## Screening crystals of space group R3m that contain sulfur for a specified density

Sought: one of 13 crystals of space group R3m that contain sulfur with a density of 5.95 g/cm³, within 0.10 g/cm³. Candidates are calculated one at a time with PET-OMat-S in UPET.

For all candidates the mean atomic mass is known and listed below.

\begin{tabular}{lr}
\hline
candidate & mean atomic mass (u) \\
\hline
Mg3Hg2SeS4 & 68.13 \\
PbSnS3 & 84.42 \\
Mg2Pb3Se2S3 & 92.43 \\
CdHgSeS & 106.01 \\
SnSeS & 76.58 \\
CdHgS2 & 94.28 \\
Cu5Se2S3 & 57.19 \\
Cu3TeS3Cl & 56.23 \\
RbYb2TlSe2S2 & 107.25 \\
Mg5Te4S & 66.40 \\
Cu4SeC4S3N4 & 33.34 \\
Pb5TeSeS3 & 133.88 \\
AgSbS2 & 73.44 \\
\hline
\end{tabular}

Within crystals of space group R3m that contain sulfur, earlier results show mean atomic mass and density mostly rising together, a higher mean atomic mass with a higher density. This guides the search.

PbSnS3 is calculated first and gives 5.10 g/cm³.

The value lies below the target, so CdHgSeS is chosen for its higher mean atomic mass, 106.01 u. It yields 6.19 g/cm³.

Too high. Next is a crystal with a lower mean atomic mass: CdHgS2, at 94.28 u. It gives 5.90 g/cm³.

The result is within the tolerance. This crystal is the one sought, found after three runs.